We searched 14 crystals that contain arsenic for a shear modulus of 12.1 GPa within 1.0 GPa, running SevenNet-0 in SevenNet on one candidate at a time.

Earlier calculations had given the volume per atom for every candidate, as listed below.

```
candidate      structure  volume per atom (Å³)
AlGa2SbAs2          P3m1                25.538
Al3GaSb2As2           Pm                26.537
Li3As              Fm-3m                14.329
GaAlAs2            I-42d                23.652
Al4AsP3            P-43m                21.456
InAs         zinc blende                29.658
BaNi2GeAs           C2/m                20.293
Al5InAs6            Pmm2                24.411
PbAs2O6            P-31m                13.270
La2GaPd2As          Imm2                23.237
In4Sb2AsP             Pc                32.169
Al6SbAs2P3            C2                22.849
PbSbAsO6            P312                14.298
Al2GaAs3            P3m1                23.591
```

In earlier results for crystals that contain arsenic, the shear modulus was mostly lower when the volume per atom was larger. The candidates were chosen with this in mind.

1. First, Al4AsP3 was calculated and gave 33.8 GPa.
2. Since the result was too high, we chose In4Sb2AsP, with a larger volume per atom of 32.169 Å³. It gave 12.0 GPa.

This was the crystal being looked for, and the search ended there.